Among 13 crystals of space group I4/mmm, the aim is to find one with a net spin moment per atom of 1.0 μB, within 0.1 μB, calculating one candidate at a time with PBEsol in CP2K 2026.2. Values of the density of states near the Fermi level, known from earlier calculations, are collected below for all candidates.

```
candidate    DOS within 0.2 eV of the Fermi level (states/eV per atom)
La2Co2Se2O3                                                      0.367
Ni2Cu                                                            1.770
CoPt2                                                            0.898
BaMn2As2                                                         0.150
Co2Cu                                                            1.322
SrCr2As2                                                         0.712
Mn3Ga                                                            0.762
CaCo2As2                                                         0.536
BaMn2Bi2                                                         0.132
ScMn5Sn2C2                                                       0.781
Fe2Ni                                                            0.760
Mn3Al                                                            0.874
BaMn2P2                                                          0.633
```

Within crystals of space group I4/mmm, earlier results show that the net spin moment per atom is mostly larger where the density of states near the Fermi level is higher. This tendency guides the selection.

1. Starting with BaMn2As2, the calculation gives 0.0 μB.
2. The result is too low, so the next candidate should have a higher density of states near the Fermi level: Mn3Al, at 0.874 states/eV per atom, which gives 0.4 μB.
3. Since the value is too low, a crystal with a higher density of states near the Fermi level is chosen next. This is CoPt2, with 0.898 states/eV per atom, and it gives 0.9 μB.

Since the result is close enough to the target of 1.0 μB, this is the crystal sought, found after three runs.